# Screening crystals of space group Cmmm that contain iridium for a target density of states near the Fermi level

Among 9 crystals of space group Cmmm that contain iridium, the aim is to find a crystal with a density of states near the Fermi level of 0.34 states/eV per atom, within 0.03 states/eV per atom. Each candidate is calculated in turn, using r2SCAN in GPAW 26.7.0. The following table lists the known mean atomic mass of each candidate.

```json
[
  {"candidate": "IrWO4", "mean atomic mass (u)": 73.3},
  {"candidate": "RhIrO4", "mean atomic mass (u)": 59.9},
  {"candidate": "Al4CoPtIr2", "mean atomic mass (u)": 93.3},
  {"candidate": "AgIr", "mean atomic mass (u)": 150.0},
  {"candidate": "IrRuO4", "mean atomic mass (u)": 59.5},
  {"candidate": "Cu3Ir", "mean atomic mass (u)": 95.7},
  {"candidate": "CuIr", "mean atomic mass (u)": 127.9},
  {"candidate": "Al4NiPt2Ir", "mean atomic mass (u)": 93.6},
  {"candidate": "Al3Cu2Ir", "mean atomic mass (u)": 66.7}
]
```

The choice is guided by earlier results for crystals of space group Cmmm that contain iridium, where the density of states near the Fermi level is mostly higher when the mean atomic mass is higher.

Starting the search, Cu3Ir is calculated first and gives 0.53 states/eV per atom. Since the result lies above the target, a crystal with a lower mean atomic mass is taken next: IrWO4, at 73.3 u, which gives 0.23 states/eV per atom. The result falls short of the target, so the search moves to Al4CoPtIr2, whose mean atomic mass of 93.3 u is higher. It gives 0.21 states/eV per atom. For Al4CoPtIr2 the value moved away from the target, which the rule of thumb did not predict. The mean atomic mass therefore does not decide the outcome alone, and the search continues. With the last result too low, Al4NiPt2Ir is chosen next for its higher mean atomic mass of 93.6 u. Its calculation gives 0.33 states/eV per atom. Since the result lies within the tolerance around the target of 0.34 states/eV per atom, this crystal is the one sought, and the search is complete.